Among 12 crystals that contain aluminium, the one with a formation energy of -0.3561 eV/atom, within 0.0200 eV/atom, is sought. The formation energy is calculated for one candidate at a time, with PET-OMat-S+D3(BJ) in UPET.

The candidates are listed below, with their known mean atomic mass.

```
candidate    structure  mean atomic mass (u)
AlGaIn4Sb6          Cm                 107.2
Al2Ga3Sb5          R3m                  87.2
Al2GaAs3            Cc                  58.1
AlIn3SbAsP2         Pm                  78.8
Al2GaInP4           Pm                  45.3
ZnAlInSe4          I-4                  74.7
Al5Sb3Te3         Pmm2                  80.3
AlGa4In3Se8       P3m1                  80.1
Al2In4As3P3         Cm                  69.2
AlIn2AsP2         Imm2                  65.6
Al7Sb3As4          R3m                  61.0
Al3SbAs2          P3m1                  58.8
```

Among crystals that contain aluminium, a higher mean atomic mass has mostly been found together with a higher formation energy. The choice of candidates is guided by this.

The search begins with Al7Sb3As4. It gives -0.2230 eV/atom.

Too high a value is found. Next comes Al2GaInP4, whose mean atomic mass is lower, at 45.3 u. The result is -0.4253 eV/atom.

The last two results are joined by a straight line. It meets the target near a mean atomic mass of 50.7 u. So Al2GaAs3 is taken, at 58.1 u, and gives -0.3685 eV/atom.

This crystal meets the requirement. The search is finished after three runs.